**Biaxial strain in the (0001) plane as a control on the strain normal to the plane of AlIn3O6 (R3)**

The task was to find the biaxial strain in the (0001) plane that brought the strain normal to the plane of AlIn3O6 (R3) to -0.7 %, within 0.1 %. Calculations were done with PBE in VASP 6.6.1. Runs were possible only at -1.6, -0.8, +0.8 and +1.6 %.

A first run at +1.6 % gave -1.3 %. The value was too low. Since a crystal that is stretched in a plane usually gets thinner across it, the next run used -0.8 %, which gave 0.7 %.

A straight line through the last two runs reached the target at about +0.88 %. The nearest available setting was +0.8 %, which gave -0.7 %. It was within the tolerance, so the search stopped there.